Among 11 crystals of space group C2/m, a crystal with a formation energy of -1.840 eV/atom, within 0.070 eV/atom, was sought by calculating the formation energy of one candidate after another with MACE-MPA-0 in MACE. For each candidate, the mean nearest-neighbour distance had already been calculated. These values are as follows.

| candidate | mean nearest-neighbour distance (Å) |
|---|---|
| ZrTiSi4 | 2.52 |
| Ta3WC4 | 2.19 |
| CoIr | 2.58 |
| SiGeSn2 | 2.53 |
| Mg4Zn3O7 | 2.13 |
| Co2NiPdSi8 | 2.33 |
| Ni12PdPt2 | 2.49 |
| GeSn3O8 | 1.99 |
| CsAg3S2 | 2.71 |
| WMo3 | 2.73 |
| Cr2NiTe4 | 2.70 |

The choice was guided by earlier results for crystals of space group C2/m, in which a larger mean nearest-neighbour distance usually accompanied a higher formation energy.

Starting with Ta3WC4, the calculation gives a formation energy of -0.444 eV/atom.

The result lies above the target, and the search moves to a smaller mean nearest-neighbour distance. For GeSn3O8 (1.99 Å) the calculation yields -1.791 eV/atom.

The calculation for GeSn3O8 yields -1.791 eV/atom, in agreement with the target of -1.840 eV/atom.